This entry seeks, among 9 mercury-doped crystals, one with a substitution energy of 0.67 eV, within 0.09 eV. The substitution energy is calculated for one candidate at a time with PBEsol in the unnamed plane-wave code. Known values of the distance to the site's neighbours from earlier calculations are collected for all candidates here.

```
candidate	crystal structure	defect	mean distance to neighbours (Å)
BeCdGe2P4	I-4	Hg-doped, cell of 40 atoms	2.481
InAgSe2	I-42d	Hg-doped, cell of 40 atoms	2.642
InMo6As	Pm-3	Hg-doped, cell of 32 atoms	2.800
K2NaAlF6	Fm-3m	Hg-doped, cell of 40 atoms	2.144
AlGa2In3P6	C2	Hg-doped, cell of 36 atoms	2.509
CaCuP	P6_3/mmc	Hg-doped, cell of 24 atoms	2.476
ZnAg2SiO4	Pc	Hg-doped, cell of 32 atoms	2.240
InTe	–	Hg-doped, sheet, cell of 36 atoms	2.798
AlCu	C2/m	Hg-doped, cell of 30 atoms	2.785
```

Within mercury-doped crystals, earlier results link a larger distance to the site's neighbours to a lower substitution energy in most cases, which guides the choice of candidates.

The search opens with Hg-doped InMo6As, whose substitution energy comes out as 0.52 eV. Since the result falls short of the target, Hg-doped AlCu follows, its distance to the site's neighbours being smaller at 2.785 Å. The result is 0.64 eV. Here the crystal that was looked for is found, and no further candidates are needed.